Crystals that contain aluminium: screening by formation energy

Target: a formation energy of -1.12 eV/atom ± 0.04 eV/atom, sought among 12 crystals that contain aluminium. Each candidate is a separate PBEsol calculation in VASP. Earlier calculations give the following values of volume per atom for the candidates:

```
candidate	volume per atom (Å³)
AlAg2Sn (P-6m2)	20.368
AlGa3AsP3 (Amm2)	20.799
AlIn3Sb2As2 (Pm)	29.946
Al2GaIn5Sb2As6 (Pm)	27.645
AlIn5As6 (P-4m2)	27.278
Sc3AlIn2N6 (Pmm2)	11.262
Al9Pt2 (P2_1/c)	16.298
Al2GaIn3N6 (P3m1)	13.072
TiAl5WMo (P4/mmm)	15.244
Al2In4Sb3P3 (Cm)	27.865
Al4Rh3Ir (Im-3m)	13.195
Al3GaAu2 (Pn-3m)	18.099
```

Earlier work on crystals that contain aluminium suggests that their volumes per atom and formation energies mostly rise together, a larger volume per atom going with a higher formation energy. That guided the selection here.

1. The first candidate is AlGa3AsP3, with a formation energy of -0.42 eV/atom.
2. To bring the value down, a candidate with a smaller volume per atom is needed. Sc3AlIn2N6, whose volume per atom is 11.262 Å³, gives -1.12 eV/atom.

As this is close enough to the target of -1.12 eV/atom, no further crystals were examined.